Among 9 crystals of four elements, I look for one with a formation energy of −0.5154 eV/atom, allowing 0.0700 eV/atom either way. Each candidate is calculated separately with optB86b-vdW in VASP 6.6.1. For each candidate, the volume per atom is known from earlier calculations and is given here.

| candidate | volume per atom (Å³) |
|---|---|
| GeBi2Te2Se2 (I-4m2) | 31.10 |
| LiMgAuPd (F-43m) | 15.92 |
| Pb4TeSeS2 (Pm) | 29.69 |
| GaIn2AsP2 (P3m1) | 25.05 |
| LaYV2O8 (I-4) | 12.62 |
| KNaAl2Ge2 (P4mm) | 23.76 |
| Ba2RuBO6 (Fm-3m) | 11.34 |
| Si2GeSnN4 (I-4) | 12.73 |
| Cs4CdAsP (R3m) | 45.34 |

I choose the next candidate using a trend from earlier results: in crystals of four elements, a larger volume per atom mostly comes with a higher formation energy.

I start with KNaAl2Ge2, whose formation energy comes out as −0.2235 eV/atom.

Too high, so the next candidate should have a smaller volume per atom. I pick LiMgAuPd, with 15.92 Å³, which gives −0.5127 eV/atom.

So this is the crystal the search was after, and I stop here.